Selecting from crystals that contain yttrium a crystal of given band gap

The task is to find one of 11 crystals that contain yttrium whose band gap is 1.7 eV, within 0.2 eV. The band gap is obtained from calculations with r2SCAN in GPAW 26.7.0, made for a single candidate at a time. The mean atomic mass is already known for every candidate and is listed in the table below.

| candidate | structure | mean atomic mass (u) |
|---|---|---|
| YGaP2 | P3m1 | 55 |
| YF3 | ReO3 type | 36 |
| Y3Sc2In3N8 | Cm | 51 |
| YGa3B4O12 | R32 | 27 |
| YNbV5Sn6 | Cmm2 | 88 |
| YAl2GaN4 | P-42m | 34 |
| Y2Sc4AlIn3N10 | C2 | 43 |
| Y3ScS4 | Pm-3m | 55 |
| NaLiY2S4 | P-1 | 42 |
| YAuO2 | P6_3/mmc | 79 |
| YNi | Pnma | 74 |

Earlier results for crystals that contain yttrium show that those with a higher mean atomic mass mostly have a smaller band gap. This guides the choice among the candidates.

Taking NaLiY2S4 as the first candidate, we obtain a band gap of 2.4 eV. To bring the result down, a crystal with a higher mean atomic mass is chosen, namely Y3Sc2In3N8 at 51 u, and it yields 1.6 eV. That agrees with 1.7 eV within the tolerance, so this crystal is the one we were looking for.